Which of 9 crystals that contain tantalum has a minimum direct gap of 4.6 eV, within 0.1 eV? The minimum direct gap is calculated with r2SCAN in the unnamed code, one candidate at a time. The table gives the formation energy of every candidate from earlier calculations.

```
candidate   structure  formation energy (eV/atom)
TaGaO4           P2/c                     -2.6867
NaLiTa2O6         R32                     -2.8910
LiTaO3         P4/mbm                     -2.8460
YTaO4          Pmn2_1                     -3.3461
LaTaO4         Pmn2_1                     -3.2693
TaAu3Te2S2       Cmm2                     -0.3515
TaNbAs2O10         Pm                     -1.8836
TaAsP4O10          Pc                     -1.7667
ScTaO4         Pmn2_1                     -3.3400
```

The choice is guided by earlier results for crystals that contain tantalum: a higher formation energy usually comes with a smaller minimum direct gap.

The search starts with LiTaO3, which gives 3.3 eV.

The result lies below the target, so YTaO4 is tried next, as its formation energy is lower (-3.3461 eV/atom). It gives 5.1 eV.

Drawing a straight line through the two most recent results points to a formation energy of roughly -3.2072 eV/atom. Among the candidates left, LaTaO4 lies closest, at -3.2693 eV/atom, and its calculation returned 4.6 eV.

The result is within the tolerance. This crystal is the one sought, found after three runs.